Finding the strain along [110] under uniaxial stress that sets the volume per atom of NaCuSe (P4/nmm)

Which strain along [110] under uniaxial stress brings the volume per atom of NaCuSe (P4/nmm) to 18.50 Å³? We accept results within 0.02 Å³. Each run is done with UPET at the PET-MAD-S 1.6 level. Runs can be done at -2.4, -1.2, 0, +1.2 and +2.4 % and nowhere else. Any answer has to come from one of these settings.

We start at 0 %. The result is 18.59 Å³. The last result is too high. The relevant physics is that stretching a crystal usually gives it more volume. -1.2 % lies on the side this suggests. Its result is 18.51 Å³. The result falls within the tolerance. The search is done, with two runs in total.